# Screening of crystals that contain phosphorus for a target band gap

Which of 10 crystals that contain phosphorus has a band gap of 1.135 eV, within 0.060 eV? Candidates were calculated one at a time using LDA in VASP 6.6.1. The crystal structures had been relaxed with r2SCAN beforehand. The mean atomic mass was known for each candidate in advance:

```
candidate,mean atomic mass (u)
AlGa4P5 (R3m),46.07
YMg2PC (P4mm),36.10
Ag3PO4 (Pnma),52.32
In2AsP (R3m),83.88
Ga2PN (R3m),46.11
CaMgSi2P4 (I-4),30.56
AlGa3InBP6 (P1),45.64
Ta2WMoP4 (P3m1),95.70
Al3Ga2P5 (I-4m2),37.53
In4SbAs2P (Cmmm),95.23
```

Among crystals that contain phosphorus, earlier data showed mean atomic mass and band gap mostly moving in opposite directions: a higher mean atomic mass usually meant a smaller band gap. Candidates were picked accordingly.

The search started with In2AsP, which gave 0.000 eV. Since the value fell short of the target, AlGa3InBP6 was chosen for its lower mean atomic mass of 45.64 u. The result was 1.105 eV. This crystal fulfilled the target, 1.135 eV, and the search ended after two runs.